**Search among crystals of space group R3 for a given mean nearest-neighbour distance**

Among 14 crystals of space group R3, we search for one with a mean nearest-neighbour distance of 2.09 Å, within 0.02 Å. Candidates are calculated one at a time with PBEsol in VASP.

The candidates, with their known mean atomic mass:

<table>
<tr><th>candidate</th><th>mean atomic mass (u)</th></tr>
<tr><td>LiHf2BiO6</td><td>66.89</td></tr>
<tr><td>Zn3Se2S</td><td>64.36</td></tr>
<tr><td>MnBiO3</td><td>62.38</td></tr>
<tr><td>MgIn2GeO6</td><td>42.26</td></tr>
<tr><td>CdCuSiGeO6</td><td>37.27</td></tr>
<tr><td>YScGa2O6</td><td>36.93</td></tr>
<tr><td>Ta3MoO6</td><td>73.48</td></tr>
<tr><td>Co3NiSi4</td><td>43.48</td></tr>
<tr><td>Cu2GeSnO6</td><td>41.44</td></tr>
<tr><td>Pt3RuSi3Ge</td><td>105.40</td></tr>
<tr><td>Sc4Al3GaO12</td><td>26.12</td></tr>
<tr><td>Lu3Al4InO12</td><td>46.98</td></tr>
<tr><td>Mg2SiSnO6</td><td>29.14</td></tr>
<tr><td>AlGa7As6P2</td><td>64.16</td></tr>
</table>

For crystals of space group R3, earlier results show mean atomic masses and mean nearest-neighbour distances rising together in most cases, and the choice of candidates follows this.

First, CdCuSiGeO6 is calculated: 1.87 Å.

To raise the result, MnBiO3 is chosen for its higher mean atomic mass of 62.38 u. It gives 2.01 Å.

Linear estimation from the last two results suggests a mean atomic mass near 76.73 u. Among the remaining crystals, Ta3MoO6 with 73.48 u is closest and gives 2.09 Å.

This is within tolerance of the target, 2.09 Å, so this crystal is the one sought. The search took three runs.